# Finding the biaxial strain in the (0001) plane that gives SnS2 (CdI2 type) a set minimum direct gap

We look for the biaxial strain in the (0001) plane that brings the minimum direct gap of SnS2 (CdI2 type) to 1.24 eV, to within 0.03 eV, with LDA calculations run in GPAW. Relaxation of the structures had been done earlier, with PBE+D3(BJ). Runs can be done only at -1.6, -0.8, 0, +0.8 and +1.6 %.

At 0 %, the first result is 1.45 eV.

The value exceeds the target. To find the direction, a second run is made at +0.8 %. It gives 1.24 eV.

That meets the target 1.24 eV within the tolerance. Search complete after two runs.